## Determination of the strain along [001] under uniaxial stress that gives BP (zinc blende) a prescribed minimum direct gap

The minimum direct gap of BP (zinc blende) depends on the strain along [001] under uniaxial stress. The setting at which it reaches 3.649 eV, within 0.009 eV, is located here by calculations with r2SCAN in VASP. It should be understood that results can be obtained solely at 0, +0.8, +1.6 and +2.4 %.

The first run, at +2.4 %, gives 3.473 eV. The next run uses +1.6 % and gives 3.530 eV. It was chosen because the first run, at a setting at one end of the range, had given a value that was too low, which left only settings on one side. A straight line through the last two runs reaches the target at about −0.07 %. The nearest available setting is 0 %, which gives 3.647 eV. The result is thus close enough to the target, and the search is complete after three runs.